## Search over biaxial strain in the (100) plane for a target minimum direct gap in Si2N2O (Cmc2_1)

Using Quantum ESPRESSO with PBEsol, we look for the biaxial strain in the (100) plane at which the minimum direct gap of Si2N2O (Cmc2_1) comes to 4.58 eV, to within 0.02 eV. At settings other than 0, +1, +2 and +3 %, no runs can be done.

Starting at +2 % yields 4.72 eV. One point cannot show which way lowers the value, so a second run is made at 0 %: 4.95 eV.

From the last two results, a straight line suggests roughly +3.2 %. The nearest choice is +3 %, which gives 4.59 eV. This falls within the tolerance, so the search for 4.58 eV ends with three runs.